I looked for the biaxial strain in the (001) plane at which Ge4SnTe5 (Cm) has a band gap of 0.62 eV, allowing 0.01 eV either way, using r2SCAN in VASP 6.6.1. As it stands, we can compute results at -1.2, 0, +1.2 and +2.4 % and at no other settings.

I began at -1.2 %, which gave 0.43 eV. 0 % was tried next, because the first run, made at the end of the range of settings, gave a value that was too low and left candidates on one side only. It gave 0.50 eV.

The last two runs, joined by a straight line, suggest about +2.1 %. At +2.4 %, the nearest setting available, the result was 0.62 eV. As this is within the tolerance, no further runs were needed. The search took three runs in total.